Among 10 crystals that contain oxygen, one with a density of 6.6 g/cm³, within 0.3 g/cm³, is sought. The density is calculated for one candidate after another with PBE in VASP.

Known values of the mean atomic mass are given for all candidates in the following table.

```
candidate,structure,mean atomic mass (u)
Hf2NbO2,I4/mmm,96.4
CO2,fluorite,14.7
CoPdO2,R-3m,49.3
Li3ZrO,P4/nmm,25.6
HfO3,I4/mmm,56.6
TiHO,Pmmm,21.6
PbH2O3,P6mm,42.9
MgZn4O,P-6m2,50.3
Cd3O2,P4mm,73.8
Sn2PbO3,P2_1/m,82.1
```

For crystals that contain oxygen, a higher mean atomic mass has mostly been found together with a higher density. The next candidate is chosen on this basis.

For TiHO, taken first, the density is found to be 4.1 g/cm³. As the value is too low, PbH2O3 is calculated next, its mean atomic mass being higher at 42.9 u. The result is 6.4 g/cm³. With this result, the search is concluded. This crystal meets the target.